Target formation energy within crystals of space group Fm-3m that contain bromine: candidate search

Sought is the crystal among 8 crystals of space group Fm-3m that contain bromine with a formation energy of −1.9573 eV/atom, within 0.0100 eV/atom. The formation energy is calculated one candidate at a time with SevenNet-l3i5 in SevenNet 0.13.0.

For each candidate, the known mean atomic mass is given in the following table.

```
candidate,mean atomic mass (u)
K2ReBr6,82.65
K2AgSbBr6,78.72
Na2AgSbBr6,75.50
Li2AgSbBr6,72.29
Rb2AgSbBr6,88.00
Cs3LaBr6,101.71
Cs2AgSbBr6,97.49
Na2TaBr6,78.48
```

The choice is guided by a trend seen in earlier results for crystals of space group Fm-3m that contain bromine: as the mean atomic mass rises, the formation energy mostly falls. Na2AgSbBr6 is calculated first, giving −0.8881 eV/atom. This is too high, so a crystal with a higher mean atomic mass is taken next: Cs3LaBr6, with 101.71 u. It gives −1.9612 eV/atom. The crystal sought is thus identified after two runs.